**Selecting among crystals of space group Pm that contain sulfur a crystal with a chosen formation energy**

Here we search 10 crystals of space group Pm that contain sulfur for one with a formation energy of -0.7511 eV/atom, accepting a deviation of 0.0700 eV/atom. The calculations, made one candidate at a time, use PBEsol in VASP. The following table lists the known mean atomic mass of each crystal.

| candidate | mean atomic mass (u) |
|---|---|
| Cs2Y2S3O | 69 |
| ZnHgSeSO8 | 42 |
| Zn4SeS3 | 55 |
| MgZn5TeSe3S2 | 65 |
| Ge2Sn2SeS3 | 70 |
| Cu6MoSnS8 | 53 |
| K2Y2S3O | 46 |
| Ge3SnSe2S2 | 70 |
| Zn3Cd3Te4S2 | 92 |
| Zr3HfS8 | 59 |

For crystals of space group Pm that contain sulfur, earlier results suggest a simple rule: where the mean atomic mass is higher, the formation energy is mostly higher as well. We let this rule guide the search.

The first candidate is Zr3HfS8, with a calculated formation energy of -1.5866 eV/atom. We are below the target, so we look for a higher mean atomic mass. The choice falls on Ge2Sn2SeS3, with 70 u, which gives -0.3432 eV/atom. A linear estimate from the last two results suggests a mean atomic mass of roughly 66 u. Among those left, MgZn5TeSe3S2 is the nearest, at 65 u. Its result is -0.7173 eV/atom. This is the crystal we were looking for, and the search ends here after three runs.